Setting the share of Te replaced by S for a given lattice parameter a of GeTe (single layer)

The lattice parameter a of GeTe (single layer) is to be brought to 4.2504 Å, within 0.0300 Å, by choice of the share of Te replaced by S. Runs at several settings are calculated with PW91 in GPAW 26.7.0. No settings other than 0, 16.7, 50, 83.3 and 100 % are accessible for the runs.

A starting run at 100 % yields 3.6542 Å. Too low a value was returned by the first run, made at an extreme setting. This left settings on a single side, of which 83.3 % was taken next. It gave 3.7538 Å. A straight line through the last two runs reaches the target at about 0 %. The nearest available setting, 0 %, gives 4.2341 Å. The target of 4.2504 Å is met at 0 %, with 4.2341 Å. Three runs were needed.